## Finding the pressure at which CdO (rock salt) reaches a target mean nearest-neighbour distance

The task is to tune the pressure for CdO (rock salt) until its mean nearest-neighbour distance is 2.334 Å, give or take 0.003 Å. Each run is a PET-MAD-S 1.6 calculation in UPET 0.3.1. The setting is limited to a fixed set. It can take 0, 4, 8 and 16 GPa, and nothing in between.

The first run is at 0 GPa. It gives 2.352 Å. The value so far is too high. Since pressure usually brings the atoms closer together, the next setting is 4 GPa. It gives 2.332 Å.

Close enough. The search stops after two runs. Between the runs, an interpolation puts exactly 2.334 Å at about 3.60 GPa.